Among 14 crystals of space group P3m1, a crystal with an elastic constant C44 of 16.4 GPa, within 3.0 GPa, is sought. Candidates are calculated one after another with SevenNet-0+D3(BJ), using SevenNet. For each candidate, the volume per atom has already been calculated. The values are as follows.

| candidate | volume per atom (Å³) |
|---|---|
| Ga7InS8 | 21.93 |
| MgZnCd2O4 | 14.24 |
| Ga8Se7S | 24.38 |
| GaTlSeS | 25.27 |
| Al3SbAs2 | 24.74 |
| CdHgTeS | 30.24 |
| GaAlN2 | 10.94 |
| GaIn3Se3S | 27.49 |
| YSc3Al4In4N12 | 11.09 |
| MgZnCd2Se4 | 26.47 |
| ZrTiSe2S2 | 20.95 |
| Bi5AsTe3Se3 | 30.10 |
| MgZnCd2S4 | 22.98 |
| Al4Te2SeS | 26.13 |

Among crystals of space group P3m1, earlier results indicate that a larger volume per atom mostly goes with a lower elastic constant C44. The search uses this as a guide.

The search starts with MgZnCd2Se4, for which the calculation gives 10.9 GPa. The result lies below the target. Moving to a smaller volume per atom, the next candidate is GaTlSeS (25.27 Å³), which gives 7.2 GPa. Against the expected tendency, GaTlSeS takes the result further from the target. The volume per atom evidently does not determine the outcome alone, and the search goes on. To bring the result up, a candidate with a smaller volume per atom is needed. The next calculation is for MgZnCd2S4, with a volume per atom of 22.98 Å³, and gives 15.8 GPa. This lies within the tolerance, and the crystal is accordingly the one being looked for.